I wanted to find the strain along [0001] under uniaxial stress at which ZnO (wurtzite) has a band gap of 1.056 eV (tolerance 0.006 eV), so I ran SIESTA with LDA at several settings. I can't choose the setting freely. The runs can be done at -1.5, 0, +1.5 and +3 % and at no other values.

I started at 0 % and got 1.022 eV. The value was below the target. Since a single run doesn't show the direction, I made a second one at -1.5 %, which gave 1.058 eV. That falls within the tolerance, so I did not need further runs. It took two runs in all.